Among 10 crystals that contain zinc, we look for a minimum direct gap of 1.34 eV, allowing 0.10 eV. Candidates are calculated one after another with rev-vdW-DF2 in CP2K. All structures had been relaxed with PBEsol before these calculations.

The table below gives the known mean atomic mass of every candidate.

| candidate | mean atomic mass (u) |
|---|---|
| Zn3CdHgS5 (R3m) | 66.94 |
| TiZnO3 (R-3) | 32.25 |
| Zn5Cd2Te6S (R3m) | 96.38 |
| ZnSb2O6 (P4_2/mnm) | 44.99 |
| SrZnAsF (P4/nmm) | 61.73 |
| ZnCdSeS (R3m) | 72.21 |
| CaZnAsF (P4/nmm) | 49.84 |
| MgZn2O3 (P3m1) | 33.84 |
| BaZnAsF (P4/nmm) | 74.16 |
| ZnSn2F6 (Immm) | 46.31 |

Among crystals that contain zinc, a higher mean atomic mass has mostly gone with a smaller minimum direct gap in earlier results. We use this to pick candidates.

Starting with SrZnAsF, we obtain a minimum direct gap of 0.66 eV. The value is too low, and ZnSn2F6, having a lower mean atomic mass of 46.31 u, is therefore examined. It gives 3.22 eV. The result is above the target. Next is CaZnAsF, with a higher mean atomic mass of 49.84 u, giving 1.07 eV. No crystal matching the target of 1.34 eV was found. Following the search rule, the results point to a mean atomic mass between 46.31 u and 49.84 u, yet no untried candidate lies in that interval. The closest result was for CaZnAsF, at 1.07 eV.